This record asks which of 13 crystals that contain magnesium has a longitudinal speed of sound of 8.301 km/s, to within 0.200 km/s. The longitudinal speed of sound is calculated for one candidate at a time with PET-MAD-S 1.6 in UPET. Previous calculations supply the volume per atom of each candidate, shown in the table that follows.

```
candidate	structure	volume per atom (Å³)
YMgAg	P6_3/mmc	23.17
CaMgS2	P4/mmm	20.59
MgCuAg	Imma	16.55
MgZn5Se3S3	P3m1	21.68
Mg4SiGe	P4/nmm	21.31
SrMgSi	P-6m2	27.94
MgTiB4	Immm	8.96
Mg4As2O9	P-3c1	9.77
Mg3BN3	P4/mmm	10.69
MgPb3Te2Se2	R3m	30.03
MgO	wurtzite	11.79
MgZnCd2S4	P3m1	23.20
Mg2CdBi2	P-3m1	28.61
```

Among crystals that contain magnesium, a larger volume per atom has mostly gone with a lower longitudinal speed of sound in earlier results. The search used this as a guide.

1. Starting with MgZn5Se3S3, the calculated longitudinal speed of sound is 4.850 km/s.
2. Too low. Moving to a smaller volume per atom, the search takes Mg3BN3, at 10.69 Å³, which returns 8.268 km/s.

The result lies within the tolerance, which makes this the crystal being looked for.